# Matching a chosen volume per atom within crystals of space group R-3

Which of 9 crystals of space group R-3 has a volume per atom of 11.53 Å³, to within 0.50 Å³? The volume per atom is calculated with PBEsol in GPAW 26.7.0, one candidate at a time.

Known in advance for every candidate is its mean atomic mass, given here.

```
candidate    mean atomic mass (u)
La4Zr2HfO12                  58.3
ZrCu2WO6                     49.8
AlInS3                       47.6
AlInSe3                      75.7
PdPt3As8                    107.6
CuSnO3                       46.1
AlInTe3                     104.9
Pd3PtSe8                     95.5
Ba2LaSbO6                    63.1
```

In earlier results for crystals of space group R-3, the volume per atom was mostly larger where the mean atomic mass was higher. This rule, limited to crystals of space group R-3, informs the selection.

For AlInS3, the first candidate, the volume per atom is 19.40 Å³. That is too high, so next comes a crystal with a lower mean atomic mass: CuSnO3, at 46.1 u. It gives 11.26 Å³. This is the crystal that was looked for, so the search ends here.